A crystal with a surface energy of 3.7 J/m², to within 0.1 J/m², is to be found among 14 films with (100) faces that contain carbon. Each candidate is calculated in turn with r2SCAN in the unnamed code. The following table lists the candidates together with their mean nearest-neighbour distance, taken from earlier calculations.

```
candidate,crystal structure,film,mean nearest-neighbour distance (Å)
LuC2(100),I4/mmm,8.8 Å,1.659
SiC(100),C2/m,10.0 Å,1.723
Si2Ge3C(100),Imm2,9.1 Å,2.052
TaNb3V2C6(100),C2/m,4.6 Å,2.090
VMoC(100),I-4m2,6.2 Å,2.021
Ti2Mo2CN(100),I-4m2,8.5 Å,2.016
LuNi2B2C(100),I4/mmm,3.5 Å,1.794
Si2GeSnC2(100),I-4m2,3.5 Å,1.954
Ta2VC3(100),Immm,9.2 Å,2.084
CO2(100),P4_12_12,8.0 Å,1.300
Ta2Nb4C3(100),C2/m,8.1 Å,2.144
SrB2C2(100),I4/mcm,10.8 Å,1.742
NbW2CN2(100),C2,9.1 Å,2.110
Ti3CN2(100),C2/m,9.0 Å,2.042
```

Among films with (100) faces that contain carbon, a larger mean nearest-neighbour distance has mostly been found together with a higher surface energy in earlier results, and the selection was guided accordingly.

LuC2(100) is calculated first. A surface energy of 1.4 J/m² is obtained. With the result too low, Ta2Nb4C3(100) is taken next, as its mean nearest-neighbour distance of 2.144 Å is larger. It gives 3.7 J/m². The target 3.7 J/m² is thereby met, so this crystal was taken as the one looked for.